This section determines the shear strain between [100] and [010] at which P4S5 (P2_1/m) has a minimum direct gap of 2.02 eV, within 0.01 eV, using rev-vdW-DF2 in VASP. Only the following settings are available for the runs: 0, +1.8, +3.6 and +5.4 %.

Starting at +3.6 %, the calculation yields 2.05 eV. The result exceeds the target. To find which way to move, a second run is made at +5.4 %, with 2.02 eV. With this, the search is complete after two runs.